# Matching a desired substitution energy across silicon-doped crystals

We sought which of 12 silicon-doped crystals has a substitution energy of 1.24 eV, within 0.10 eV, calculating the substitution energy one candidate at a time with r2SCAN in GPAW 26.7.0. For each candidate, the table below gives the change in volume per atom obtained in earlier calculations.

```
candidate   crystal structure                      defect  change in volume (%)
GaB2As3                  P3m1  Si-doped, cell of 24 atoms                 4.110
BaGa2H2                 P-3m1  Si-doped, cell of 30 atoms                -0.751
YAl2              cubic Laves  Si-doped, cell of 24 atoms                -1.053
CaCuP                P6_3/mmc  Si-doped, cell of 24 atoms                 1.157
Ge                    diamond  Si-doped, cell of 32 atoms                -0.442
NbAsO5                 P4/nmm  Si-doped, cell of 28 atoms                -1.501
GaAlAs2                  P2/m  Si-doped, cell of 32 atoms                -0.251
Na3P                 P6_3/mmc  Si-doped, cell of 24 atoms                 2.788
AlF3                     R-3c  Si-doped, cell of 32 atoms                 1.630
Ga2InBi2Sb               P3m1  Si-doped, cell of 24 atoms                 0.659
B3AsP2                   Pmm2  Si-doped, cell of 24 atoms                 3.961
YAl2Ge2                 P-3m1  Si-doped, cell of 30 atoms                -0.294
```

In earlier results for silicon-doped crystals, crystals with a larger change in volume per atom mostly had a higher substitution energy as well, which guides the selection here.

The first candidate is Si-doped NbAsO5, with a calculated substitution energy of -2.86 eV.

Being too low, this led us to a candidate with a larger change in volume per atom, namely Si-doped AlF3 (1.630 %), for which the calculation gives 6.69 eV.

On a linear estimate, the target should be met at a change in volume per atom near -0.157 %. Si-doped GaAlAs2, with a change in volume per atom of -0.251 %, is the nearest of the remaining crystals and gives 1.31 eV.

As this value agrees with 1.24 eV within the tolerance, this is the crystal sought, and the search ends here.